The formation energy of crystals that contain magnesium: looking for a match

Which of 10 crystals that contain magnesium has a formation energy of -0.556 eV/atom, within 0.040 eV/atom? We calculate the formation energy with r2SCAN in the unnamed code, one candidate at a time.

The table below lists the mean atomic mass of each candidate, which is already known.

```
candidate             mean atomic mass (u)
Sr2CaMgCu4As4 (C2/m)                  66.1
Mg3ZnO4 (P4/mmm)                      25.3
Mg3As2 (Pn-3m)                        44.6
MgAs2O6 (C2/m)                        30.0
MgScAu2 (Heusler)                    115.8
MgScGe (P6_3/mmc)                     47.3
MgCd2HgS4 (I-42m)                     72.2
LiMgPt6 (P4/mmm)                     150.2
Ca3MgC4N8 (R-3m)                      19.0
MgCdTe2 (Cm)                          98.0
```

For crystals that contain magnesium, earlier results point to a simple trend: the mean atomic mass and the formation energy tend to rise together, so a higher mean atomic mass mostly means a higher formation energy. That trend guides our choice.

First up is Mg3ZnO4. Its formation energy is -2.613 eV/atom. The value lies below the target, so we turn to LiMgPt6, whose mean atomic mass of 150.2 u is higher. It comes out at -0.536 eV/atom. So this crystal is the one we were searching for, and we can stop here.